At which biaxial strain in the (001) plane does the in-plane stress of Ti2Al3Co3 (P-4m2) reach 1.4 GPa, within 0.3 GPa? This was determined by PET-OMat-S calculations in UPET 0.3.1. Results can be obtained at -1.5, -0.75, +0.75 and +1.5 %, but not at intermediate or further settings.

At -1.5 %, the initial calculation yields -3.0 GPa. So far the value is too low. It is known that more stretching needs more tensile stress. The search therefore continues with -0.75 %, and the result is -1.5 GPa.

The last two runs, joined by a straight line, point to approximately +0.70 %. At +0.75 %, the closest available setting, the value is 1.3 GPa. The tolerance is satisfied with this run, which concludes the search after three runs.